### Tuning the lattice parameter a of ZnS (R3m) through the pressure

At which pressure does ZnS (R3m) reach a lattice parameter a of 3.69 Å, within 0.01 Å? This is answered with PET-MAD-S 1.6 calculations in UPET. Only the settings 0, 3, 6 and 9 GPa are available for calculation.

At 6 GPa, the first run yields 3.72 Å. The last result was too high. The relevant physical fact is that pressure usually shortens the lattice parameters. Accordingly, 9 GPa was chosen next. This run gave 3.69 Å. The target is met within the tolerance. The search ends with this run.